**Tuning the band gap of InS (C2/m) through the biaxial strain in the (001) plane**

The goal is to find the biaxial strain in the (001) plane at which the band gap of InS (C2/m) comes to 2.22 eV, give or take 0.02 eV. The tool for this is r2SCAN0, run in the unnamed code. These calculations start from structures relaxed with PBE+D3(BJ). Runs were possible at a fixed set of values, namely -1, -0.5, 0, +0.5 and +1 %.

At 0 %, the first calculation yields 2.31 eV. The result lies above the target. A second run, at −0.5 %, is needed to find the direction. It yields 2.43 eV. A linear estimate from the last two runs puts the target near +0.37 %. We run at +0.5 %, the nearest setting. The result is 2.21 eV. That counts as a match for 2.22 eV. The search stops after three runs.